The question was which of 11 sheets that contain selenium had an electron affinity of 4.237 eV, within 0.040 eV. The electron affinity was calculated for one candidate at a time with PBE+D4 in CP2K 2026.2. The band gap of each candidate, known from earlier calculations, was as follows.

| candidate | form | band gap (eV) |
|---|---|---|
| Ga2TeSe | 2 layers | 1.0 |
| Bi2Te2Se | 2 layers | 0.5 |
| Sb2Te2Se | 2 layers | 0.5 |
| InSe | turned 180°, Se over Se | 1.2 |
| Bi4Te2Se3S | 2 layers | 0.4 |
| GaSe | single layer | 2.1 |
| GaInSeS | single layer | 1.3 |
| Bi2As2Te2SeS3 | single layer | 0.5 |
| Bi2Se3 | parallel, Se over Se | 0.7 |
| BiSbTe2Se | 2 layers | 0.5 |
| Al2SeS | single layer | 2.0 |

Earlier results for sheets that contain selenium showed that those with a larger band gap mostly had a smaller electron affinity, and this guided the choice of candidates.

For the first candidate, BiSbTe2Se, the result was 4.513 eV. The value lay above the target, so Ga2TeSe, with a larger band gap (1.0 eV), followed. It gave 4.262 eV. The search ended here, since this was the crystal that had been sought.